Out of 9 crystals that contain cadmium, we look for one with an elastic constant C33 of 43.1 GPa, within 3.0 GPa, and compute the elastic constant C33 one candidate at a time with PBEsol in VASP. Earlier calculations already give the formation energy of each candidate, so we list them here.

```
candidate          formation energy (eV/atom)
BeCd2Se3 (P3m1)                         −0.53
MgCd2S3 (P3m1)                          −0.88
K2CdH4 (I4/mmm)                         −0.13
CdPb3Te4 (R-3m)                         −0.34
CdTe (P6_422)                           −0.30
HgCdSe2 (P3m1)                          −0.37
Be3Cd3SeS5 (P3m1)                       −0.70
InCdBiTe (R3m)                          −0.14
Al2CdTe4 (P-42m)                        −0.39
```

Here the formation energy helps us. For crystals that contain cadmium, earlier results show that a higher formation energy mostly means a lower elastic constant C33, so we pick candidates accordingly.

We try CdTe first and find 73.8 GPa. The result is above the target, so we go for a higher formation energy. With K2CdH4, at −0.13 eV/atom, we get 41.2 GPa. So this is the crystal we are looking for, and we stop after two runs.